Among 10 crystals that contain oxygen, we search for a maximum zone-centre phonon frequency without LO shift of 749.8 cm⁻¹, with a tolerance of 5.0 cm⁻¹. The maximum zone-centre phonon frequency without LO shift is calculated for one candidate after another, with PBE in VASP 6.6.1.

We already have the mean nearest-neighbour distance for each candidate from earlier calculations. Here they are.

| candidate | mean nearest-neighbour distance (Å) |
|---|---|
| YBiO4 (I4_1/amd) | 2.07 |
| AlPb2BiO6 (Fm-3m) | 2.14 |
| AlGa2Cu3O6 (C2/m) | 1.90 |
| AlGaCu2O4 (P2/m) | 1.90 |
| SrTiO3 (I4/mcm) | 2.11 |
| ZrHfTi2O8 (I-4) | 1.91 |
| MgTiB2O6 (R-3) | 1.52 |
| Mg3Zn2O5 (C2/m) | 2.13 |
| YAuO2 (P6_3/mmc) | 2.10 |
| TiIrO4 (Cmmm) | 1.99 |

Among crystals that contain oxygen, a larger mean nearest-neighbour distance mostly goes with a lower maximum zone-centre phonon frequency without LO shift. This is known from earlier results. It guided my choice. First we calculate MgTiB2O6. It gives 1178.4 cm⁻¹. Since the result is too high, we look for a larger mean nearest-neighbour distance. TiIrO4 has 1.99 Å. Its result is 743.3 cm⁻¹. The last two results give a linear estimate of about 1.98 Å for the mean nearest-neighbour distance. Among those left, ZrHfTi2O8 is nearest, at 1.91 Å. It gives 751.1 cm⁻¹. This is within the tolerance. So this crystal is the one, found after three runs.